Calculations with r2SCAN in GPAW 26.7.0 are used to find out which thickness of a film with (10-10) faces brings the minimum direct gap of GaSb (wurtzite) to 1.88 eV, to within 0.05 eV. Only a fixed set of settings is available for the runs, namely 3.8, 7.6, 11.4 and 15.2 Å.

The first run, at 7.6 Å, gives 0.95 eV. This is lower than the target. To see which direction helps, a second run is made at 11.4 Å, with a result of 0.94 eV.

The last step went the wrong way, so the next run is at 3.8 Å, on the other side. It gives 1.88 eV. With this value inside the tolerance, the search is finished.